# A crystal with the wanted maximum zone-centre phonon frequency without LO shift among crystals of space group P-3m1

This report tracks a search among 11 crystals of space group P-3m1 for a maximum zone-centre phonon frequency without LO shift of 171.8 cm⁻¹ within 8.0 cm⁻¹, using optB88-vdW in CP2K 2026.2, one candidate per run. The mean atomic mass is available for all candidates:

```
candidate  mean atomic mass (u)
HfTiS4                    59.10
CaLa2Sc                   90.71
HfSnS4                    70.91
TiSnS4                    49.14
MoSeS                     68.99
Ge3I4Br2                  98.37
NbSnS4                    56.64
ZrHfSe4                   97.60
Ge2Sb2Te5                114.09
Al2Ge2Te5                 93.02
TiTaN2                    64.21
```

Earlier results show that for crystals of space group P-3m1 the mean atomic mass and the maximum zone-centre phonon frequency without LO shift mostly move in opposite directions: a higher mean atomic mass, a lower maximum zone-centre phonon frequency without LO shift. The choice follows this rule.

The first candidate is TiTaN2, with a maximum zone-centre phonon frequency without LO shift of 511.3 cm⁻¹. Since the value is too high, we pick Ge2Sb2Te5, whose mean atomic mass is higher at 114.09 u. The result is 159.9 cm⁻¹. The result is below the target, so the next candidate has a lower mean atomic mass. Ge3I4Br2, at 98.37 u, gives 188.2 cm⁻¹. The search has ended without a match. The results so far and the search rule put the wanted mean atomic mass between 98.37 u and 114.09 u, but no untried candidate falls in that range. The closest result came from Ge2Sb2Te5, with 159.9 cm⁻¹.